# Finding the biaxial strain in the (0001) plane at which SiC2 (P3m1) reaches a target electronic permittivity

We sought the biaxial strain in the (0001) plane at which the electronic permittivity of SiC2 (P3m1) reaches 7.004, within 0.002, using PBE calculations in VASP. Only the settings -3.6, -2.4, -1.2 and 0 % are accessible in the present set of runs.

The first run, at 0 %, gives 7.095. -2.4 % was tried next, because the first run, made at the end of the range of settings, gave a value that was too high and left candidates on one side only. It gave 7.009. The last step went in the right direction but not far enough, so we continued to -3.6 %, which gives 7.004. With 7.004 at -3.6 %, the search ends after three runs.